Among 8 crystals of space group P6_3mc, one with a band gap of 0.50 eV is sought, within 0.04 eV. The candidates are calculated one by one with HSE06 in PySCF. The input structures had been relaxed with r2SCAN.

Below is the mean atomic mass of each candidate, known before the search.

| candidate | mean atomic mass (u) |
|---|---|
| GeC | 42 |
| KSnP | 63 |
| CdPbSe2 | 119 |
| CsSnP | 94 |
| HgZnTe2 | 130 |
| ZnHgS2 | 83 |
| ZnHgSe2 | 106 |
| Cd2SeS | 84 |

For crystals of space group P6_3mc, earlier data link mean atomic mass and band gap in opposite directions. A higher mean atomic mass mostly comes with a smaller band gap. The search follows this link. Candidate one is GeC. Its calculated band gap is 3.13 eV. The value is too high. The next crystal, HgZnTe2, has a higher mean atomic mass of 130 u. The result is 0.50 eV. The result is within the tolerance of the target. This crystal is the answer, found after two runs.